We determine the isotropic strain at which the volume per atom of Al2O3 (corundum) reaches 8.71 Å³ within 0.04 Å³, using LDA calculations in the unnamed code. Calculations are available only at the following settings: 0, +1.5, +2.25 and +3 %.

An initial run at 0 % gives 8.32 Å³. The result so far is too low. Given that a stretched lattice has more volume per atom, +1.5 % is chosen next and yields 8.70 Å³. This agrees with the target within the tolerance. The search ends after two runs.